Searching crystals that contain thorium for a target transverse speed of sound

Which of 12 crystals that contain thorium has a transverse speed of sound of 2.6 km/s, within 0.1 km/s? We calculate the transverse speed of sound for one candidate at a time, with PBEsol in the unnamed code.

Earlier calculations give the mean nearest-neighbour distance of each candidate. The table lists them.

```
candidate    structure  mean nearest-neighbour distance (Å)
ThTeO           P4/nmm                                2.693
ThSi         NiAs type                                3.011
ThNi2      cubic Laves                                2.697
ThGa2C            R-3m                                2.100
Th2Sn           I4/mcm                                3.210
ThSbS           P4/nmm                                2.859
ThRu3Si2        P6/mmm                                2.545
ThLaRu6B4       P6/mmm                                2.333
ThIr              Cmcm                                2.886
ThP          CsCl type                                3.038
ThHf2O6           C2/m                                2.053
ThAl4Co           Cmcm                                2.565
```

Earlier results give a useful hint, at least for crystals that contain thorium. The mean nearest-neighbour distances and transverse speeds of sound mostly move in opposite directions. So a candidate with a larger mean nearest-neighbour distance likely has a lower transverse speed of sound.

First up is ThP, with a transverse speed of sound of 2.3 km/s.

Too low. ThIr has a smaller mean nearest-neighbour distance, namely 2.886 Å, so it comes next. It gives 1.3 km/s.

The rule of thumb fails for ThIr. Its result lies further off. Clearly the mean nearest-neighbour distance is not the only factor, so the search goes on. To bring the value up, we need a smaller mean nearest-neighbour distance. ThGa2C has 2.100 Å and gives 2.1 km/s.

That falls short. Next is ThHf2O6, whose mean nearest-neighbour distance is smaller at 2.053 Å. The calculation yields 2.6 km/s.

That is close enough to 2.6 km/s. The search among the crystals ends here.